Biaxial strain in the (0001) plane as a control parameter for the minimum direct gap of Si4SnC5 (P3m1)

This section determines which biaxial strain in the (0001) plane brings the minimum direct gap of Si4SnC5 (P3m1) to 2.421 eV within 0.004 eV, using vdW-DF-C09 in SIESTA 5.4.2. The geometries had been optimized with PBEsol prior to the calculations reported here. Calculations are available only at -0.75, 0, +0.75 and +1.5 %.

The first run, at 0 %, gives 2.391 eV. Since the result is too low and its dependence on the setting is not yet known, a second run follows at -0.75 %. It yields 2.351 eV. From a linear estimate through the last two points, the target lies at about +0.56 %. The next run therefore uses +0.75 % and gives 2.419 eV. This lies within the tolerance, and the search ends after three runs.